At which pressure does the change in volume per atom of Ta2InBiSe8 (P2) reach -4.749 %, within 0.200 %? Calculations with PBE+D3(BJ) in VASP 6.6.1 answer this. The search is limited to the settings 0.5, 1, 1.5 and 2 GPa, since runs are possible there and nowhere else.

A first run at 1 GPa gives -2.656 %. That is too high. One run does not show which way to go, so a second run is made at 0.5 GPa. It gives -1.420 %. A linear estimate from the last two runs points to about 1.85 GPa. The closest setting on offer is 2 GPa. It gives -4.776 %. That lies within the tolerance around the target of -4.749 %. The search stops here.